Calculations with LDA in the unnamed code are used to locate the shear strain ε_xy at which the shortest interatomic distance of ScAl3 (Cu3Au type) equals 2.793 Å to within 0.003 Å. Runs are available only at 0, +0.33, +0.67, +1, +1.33, +1.67 and +2 %.

The first run, at 0 %, gives 2.852 Å. A run at one limit of the range gave a value that is too high. The search can only move inward from there. Next comes +0.67 %, with a result of 2.832 Å. A straight line through the last two runs reaches the target at about +1.98 %. The nearest available setting, +2 %, gives 2.795 Å. The search is complete after three runs, since this value is within the tolerance.